The band gap of Li2TiSiO5 (P4/nmm) depends on the biaxial strain in the (001) plane. We look for the biaxial strain in the (001) plane that gives 3.339 eV, within 0.005 eV. For this we run PBEsol calculations in VASP 6.6.1. The runs are limited to -0.75, 0, +0.75 and +1.5 %.

The first setting tried is +0.75 %. It yields 3.310 eV.

The value falls short of the target. A second run is needed to see the trend. At 0 % we get 3.341 eV.

The run at 0 % gives 3.341 eV. That is close enough to 3.339 eV. We needed two runs in total.

By interpolation between the runs, the value 3.339 eV lies at about +0.048 %.